Our goal: tune the biaxial strain in the (001) plane until the minimum direct gap of Ba2TiSnO6 (P4/mmm) comes to 1.63 eV, to within 0.02 eV. Each run is a PBE calculation done in VASP. Keep in mind that runs are possible only at 0, +1.5, +3 and +4.5 %, and at no other setting.

We begin at 0 %, which gives 1.92 eV. Since the first run sat at one end of the range and its value was already too high, there is only one direction left to go. So we move to +3 %, which gives 1.63 eV. That is within the tolerance, and the search stops after two runs.